**Adjusting the biaxial strain in the (001) plane to reach a target density in MnSi (P2_13)**

I looked for the biaxial strain in the (001) plane at which MnSi (P2_13) has a density of 5.92 g/cm³, allowing 0.01 g/cm³ either way, using PET-OMat-S in UPET 0.3.1. The calculations can only be carried out at -1, -0.5, 0, +0.5 and +1 %, so the answer is limited to these settings.

At 0 %, the first calculation gave 5.97 g/cm³. It is known that stretching a crystal usually lowers its density. As the value was too high, the next run used +1 %, and the result was 5.87 g/cm³.

The last two runs, joined by a straight line, suggest about +0.50 %. At +0.5 %, the nearest setting available, the result was 5.92 g/cm³. As this is within the tolerance, no further runs were needed. The search took three runs in total.